The aim was a density of states near the Fermi level of 0.880 states/eV per atom for TiCo2Ni (P4/mmm), with a tolerance of 0.004 states/eV per atom, reached by varying the biaxial strain in the (100) plane. All runs were done in GPAW at the PBEsol level. Runs were available for -1.6, -0.8, 0, +0.8 and +1.6 %, and only for these.

Starting at 0 %, the calculation returned 0.929 states/eV per atom. Since the result was too high and a single run gave no direction, a second run followed at -0.8 %. The result was 0.954 states/eV per atom.

A straight line through the last two runs reached the target at about +1.57 %. The nearest available setting was +1.6 %, which gave 0.882 states/eV per atom. This was within the tolerance, and the search ended after three runs.